Adjusting the pressure to obtain a chosen band gap for ZrPb3O5 (I4/mcm)

This study searches for the pressure that brings the band gap of ZrPb3O5 (I4/mcm) to 3.081 eV, to within 0.010 eV, using PBE0@PBE calculations in GPAW 26.7.0. The geometries of the crystals come from an earlier relaxation with PBEsol. Only the settings 0, 1.5, 3 and 6 GPa were available for the runs.

Starting from 1.5 GPa, the first result is 3.157 eV. The result exceeds the target, and one run is not enough to tell which way to go. At 6 GPa, the second run yields 2.966 eV. From the last two runs, a linear estimate puts the target at about 3.3 GPa. The closest setting available is 3 GPa, and there the result is 3.081 eV. Since this falls within the tolerance, the search is finished.